The aim is to find the pressure at which the lattice parameter c of TaNbSi2 (R-3m) reaches 17.4058 Å, within 0.0300 Å. This is determined by calculations with PET-MAD-S 1.6 in UPET. The runs are restricted to the settings 0, 5, 10 and 20 GPa.

An initial calculation at 0 GPa resulted in 17.7245 Å. As the result is too high and pressure usually shortens the lattice parameters, the search was moved accordingly. With 10 GPa, 17.3995 Å was obtained. With this result inside the tolerance, the search was concluded after two runs.